Which of 11 crystals that contain sulfur has a band gap of 4.2 eV, within 0.1 eV? To find out, we calculate the band gap of one candidate after another with LDA+SOC in GPAW. The geometries were taken from an earlier relaxation with r2SCAN+D3(BJ). Known values of the mean atomic mass for the candidates are collected in this table.

| candidate | structure | mean atomic mass (u) |
|---|---|---|
| Na2S | rutile | 26.0 |
| TaReTe2S2 | P3m1 | 114.4 |
| CdSnS2 | R3m | 73.8 |
| Ga2TeS | R3m | 74.8 |
| WMo3S8 | Pm | 60.7 |
| H2S | P4_2nm | 11.4 |
| GeSnSe3S | P3m1 | 76.7 |
| TaNbTe2S2 | P3m1 | 98.9 |
| NbReW2S8 | Pmm2 | 75.3 |
| HfTiS4 | P3m1 | 59.1 |
| Mo2TeS3 | P3m1 | 69.3 |

In earlier results for crystals that contain sulfur, crystals with a higher mean atomic mass were mostly found to have a smaller band gap. This is taken into account when selecting the next candidate. The first candidate is NbReW2S8, and its band gap comes out as 0.0 eV. Since the value is too low, the next candidate is H2S, with a lower mean atomic mass of 11.4 u. Its result is 4.2 eV. This crystal is the one sought, and the search ends with two runs in total.